Here the task is to find which biaxial strain in the (100) plane gives Si5Ge3C4 (Pm) a density of 4.262 g/cm³, within 0.007 g/cm³, and PET-OMAD-S calculations in UPET do the work. Keep in mind, though, that runs are possible at -1.6, -0.8, 0, +0.8 and +1.6 % and nowhere in between.

We start at 0 %, which gives 4.194 g/cm³. What we have so far is too low. Physics helps here: stretching a crystal usually lowers its density. Following that, the next setting is -0.8 %, and it gives 4.229 g/cm³. A straight line through the last two runs reaches the target at about -1.55 %. The nearest setting we can use is -1.6 %, and it gives 4.265 g/cm³. That result is within the tolerance, and the search ends.